The question is at which pressure the minimum direct gap of GaB3N4 (Imm2) reaches 2.078 eV, within 0.010 eV. Calculations with LDA in GPAW 26.7.0 answer it. Before these calculations, the structures were relaxed with r2SCAN+D3(BJ). No settings other than 0, 2, 4, 6 and 8 GPa were accessible to the calculations.

The first run, at 2 GPa, gives 2.000 eV.

With the value too low and only one run so far, a second run at 6 GPa is needed. It yields 1.897 eV.

By a linear estimate from the last two runs, the target lies at about −1.0 GPa. The nearest setting, 0 GPa, yields 2.077 eV.

This lies within the tolerance, and the search ends after three runs.

All runs are collected in the table below, in chronological order.

```
pressure (GPa),minimum direct gap (eV)
2,2.000
6,1.897
0,2.077
```